Using rSCAN in VASP, we look for the pressure that brings the lattice parameter a of AlGaSbAs (P3m1) to 4.1465 Å, with a tolerance of 0.0020 Å. The available settings are limited to 0, 0.5, 1 and 1.5 GPa.

At 1 GPa, the first calculation yields 4.1425 Å.

Our current value is too low, and pressure usually shortens the lattice parameters. The search therefore moves to 0.5 GPa, which gives 4.1524 Å.

The search ends without a match. The target of 4.1465 Å falls between the results of the neighbouring settings 0.5 GPa and 1 GPa, yet both miss it by more than the tolerance. Of the two, 1 GPa comes closest with 4.1425 Å. Drawing a straight line between them puts the target at about 0.80 GPa.